For Cd4Te2SeS (Pm), the biaxial strain in the (001) plane is to be found at which the density equals 5.732 g/cm³ within 0.020 g/cm³. To this end, a series of calculations is performed in LAMMPS with Stillinger-Weber. Runs were possible at -2.4, -1.2, 0, +1.2 and +2.4 % only, and the discussion below is confined to these settings.

A first run is made at -2.4 %, yielding 5.834 g/cm³. At 0 %, the calculation gives 5.659 g/cm³. This setting was selected because the preceding value was too high and because stretching a crystal usually lowers its density.

A linear estimate based on the last two runs places the target near -1.0 %. The closest setting that can be used is -1.2 %, and there the result is 5.745 g/cm³. This lies within the tolerance, and the search therefore ends after three runs.